The density of Mn2AlCo (F-43m) was calculated with VASP at the r2SCAN level for several values of the biaxial strain in the (110) plane, until a value of 6.25 g/cm³ was reached within 0.01 g/cm³. No runs are possible at settings other than -1.5, -0.75, 0, +0.75 and +1.5 %.

A value of 6.31 g/cm³ resulted from the initial run at 0 %. The value obtained so far was too high. Since stretching a crystal usually lowers its density, the search moved to +0.75 %, which gave 6.25 g/cm³. The deviation from the target of 6.25 g/cm³ is smaller than the tolerance, and the search was stopped at this point.